## Finding the strain along [1-100] under uniaxial stress at which Al2O3 (R-3c) reaches a target volume per atom

Using MACE with MACE-MPA-0, the search determines the strain along [1-100] under uniaxial stress at which the volume per atom of Al2O3 (R-3c) equals 8.80 Å³, within a tolerance of 0.01 Å³. Calculations are limited to a fixed set of settings, namely 0, +1.5, +3 and +4.5 %.

The initial run is made at 0 % and returns 8.74 Å³. It is known that stretching a crystal usually gives it more volume. With the value so far too low, the workflow continues on the side this indicates and calculates +1.5 %, which yields 8.80 Å³. With this, the target of 8.80 Å³ is met within the tolerance, and no further runs are needed.